## Finding the strain along [0001] under uniaxial stress at which Si2Ge3Sn (P3m1) reaches a target mean nearest-neighbour distance

Goal: find the strain along [0001] under uniaxial stress that gives Si2Ge3Sn (P3m1) a mean nearest-neighbour distance of 2.4116 Å, to within 0.0009 Å. Method: LDA in GPAW. The setting is limited to a fixed set. It can take -1, -0.5, 0, +0.5 and +1 %, and nothing in between.

We start at 0 %. The result is 2.4165 Å.

The value so far is too high. Since stretching a crystal usually moves its atoms apart, the next setting is -1 %. It gives 2.4076 Å.

A straight line through the last two runs reaches the target at about -0.55 %. The nearest available setting is -0.5 %. It gives 2.4120 Å.

This is within the tolerance. The search ends after three runs.